The strain normal to the plane of Si3Sn2 (Cm) should come to 0.68 %, give or take 0.10 %. We vary the biaxial strain in the (001) plane and compute the strain normal to the plane with PBE in SIESTA. The available settings are -2, -1, +1 and +2 %. No other settings can be run.

At +2 %, the first run gives -1.30 %. So far the result is too low. We know that a crystal that is stretched in a plane usually gets thinner across it. This points to +1 %, which gives -0.68 %. From the last two runs, a straight line hits the target at roughly -1.2 %. At -1 %, the closest setting, the result is 0.69 %. That matches 0.68 % within the tolerance, and the search is done.